We searched for the share of Te replaced by S that brought the formation energy of W3MoTe4Se4 (Pm) to −0.78 eV/atom, to within 0.02 eV/atom, using PET-OMat-S+D3(BJ) calculations in UPET. Only a fixed set of settings was available for the simulations: 0, 25, 50, 75 and 100 %.

At 75 %, the starting point, the result was −0.67 eV/atom. Too high, and with only one point the direction was unknown. A second run at 25 % gave −0.44 eV/atom.

Fitting a straight line to the last two runs gave an estimate of about 99 %. The closest available setting was 100 %, and it yielded −0.78 eV/atom. The value was within the tolerance of the target, which ended the search after three runs.